For BaSrHf2O6 (P4/mmm), the question is what biaxial strain in the (001) plane gives a density of 8.05 g/cm³, within 0.04 g/cm³. Runs at different settings were calculated in UPET with PET-MAD-S 1.6+D3(BJ). Only a fixed set of settings is available for the runs, namely -3, -1.5, 0, +1.5 and +3 %.

Starting at 0 %, the calculated value is 7.96 g/cm³. Because stretching a crystal usually lowers its density, and the value at this point is too low, it makes sense to move to -3 %. This run gave 8.35 g/cm³. Since the target falls between the values at -3 % and 0 %, a run is made at -1.5 %, which lies in between. This gives 8.16 g/cm³. The target of 8.05 g/cm³ lies between the results for -1.5 % and 0 %, which are neighbouring settings, but neither result is within the tolerance. The closest is 0 %, with 7.96 g/cm³. A straight line between the two results reaches the target at about -0.7 %.

Below, the runs are shown together in one table, in the same order as they were carried out.

| strain (%) | density (g/cm³) |
|---|---|
| 0 | 7.96 |
| -3 | 8.35 |
| -1.5 | 8.16 |